**Adjusting strain along [110] under uniaxial stress to reach a chosen transverse strain for NaF (rock salt)**

Aim: find the strain along [110] under uniaxial stress at which NaF (rock salt) has a transverse strain of −0.32 %, within 0.05 %. The runs use PBE in ABINIT. The set-up allows -2, -1, +1 and +2 % only, so any answer has to come from one of these.

The first run, at +2 %, gives −0.48 %. +1 % was chosen next because a crystal that is stretched in one direction usually shrinks across it and the last value was too low. It comes out at −0.23 %. Search ends without a match. The target of −0.32 % falls between the results for +1 % and +2 %, adjacent settings, and both miss by more than the tolerance. Best available: +1 %, giving −0.23 %. Linear interpolation puts the target at roughly +1.4 %.